Aim: find the pressure at which ZrHfO4 (P-4m2) has a minimum optical phonon frequency of 92.6 cm⁻¹, within 2.0 cm⁻¹. Method: PBE, run in Quantum ESPRESSO. The available settings are 0, 2, 4 and 6 GPa, and no others.

Starting at 0 GPa, the value comes out at 62.7 cm⁻¹. The first run used the setting at one end of the range, and its value was too low. Only settings on one side remain, so 2 GPa is next. It gives 77.8 cm⁻¹. A straight line through the two latest points meets the target at roughly 4.0 GPa. Next is 4 GPa, the nearest available, giving 91.4 cm⁻¹. This lies close enough to the target of 92.6 cm⁻¹, and the search stops after three runs.